Among 11 crystals of three elements, we want one whose band gap comes to 0.859 eV, within 0.100 eV. The calculations use r2SCAN+D3(BJ)-ATM in the unnamed code, one candidate at a time. The table below lists the volume per atom for each candidate, taken from earlier calculations.

| candidate | volume per atom (Å³) |
|---|---|
| ThGeO4 (I4_1/a) | 12.70 |
| In2TeS (P3m1) | 31.17 |
| ZrSiO4 (P2/c) | 11.14 |
| Na3AuI4 (R-3m) | 31.36 |
| AlCuSe2 (P6_3/mmc) | 21.65 |
| B6Sb5P (P31m) | 16.64 |
| ZnGeO3 (R-3) | 9.80 |
| ZrGeO4 (P2/c) | 12.22 |
| TeH3C4 (P2_1/c) | 13.55 |
| Al5InN6 (P31m) | 11.07 |
| Ba3Zr2S7 (I4/mmm) | 26.63 |

We can use a trend seen in earlier results for crystals of three elements. Those with a larger volume per atom mostly have a smaller band gap, which tells us where to look.

The first candidate is Al5InN6, which gives 3.655 eV. That is too high, so next we try a crystal with a larger volume per atom: Ba3Zr2S7, whose volume per atom is 26.63 Å³. It gives 0.797 eV. That is the crystal we wanted. The search ends here.